Goal: find the share of Ba replaced by Sr at which the lattice parameter a of Ba2ZrSnO6 (P4/mmm) reaches 4.1634 Å, within 0.0030 Å. Calculations with PBEsol in the unnamed plane-wave code are used to answer this. Of all possible settings, only 0, 25, 50, 75 and 100 % can be used in a run.

The search starts at 50 %, which gives 4.1359 Å. Below target so far. To find out which way to go, the next run is at 25 % and gives 4.1497 Å. The target should fall at about 0 %, going by a straight line through the last two runs. 0 % is the nearest available choice and gives 4.1632 Å. Close enough to 4.1634 Å. Done after three runs.

Runs so far, in chronological order:

```
share replaced (%)   a (Å)
50                  4.1359
25                  4.1497
0                   4.1632
```